### Mean nearest-neighbour distance of Zn2HgSn (F-43m) as a function of pressure

Goal: find the pressure at which the mean nearest-neighbour distance of Zn2HgSn (F-43m) reaches 2.955 Å, within 0.003 Å. Calculations with PBE in SIESTA are used to answer this. Runs can be done at 0, 1, 2, 3 and 4 GPa only.

Run 1, at 0 GPa, comes out at 2.989 Å. Result too high at this point. It is known that pressure usually brings the atoms closer together. Following that, 2 GPa was tried and gave 2.968 Å. From the last two runs, a linear estimate gives roughly 3.2 GPa. The closest setting that can be run is 3 GPa, and it yields 2.954 Å. That is within tolerance, so the search stops here.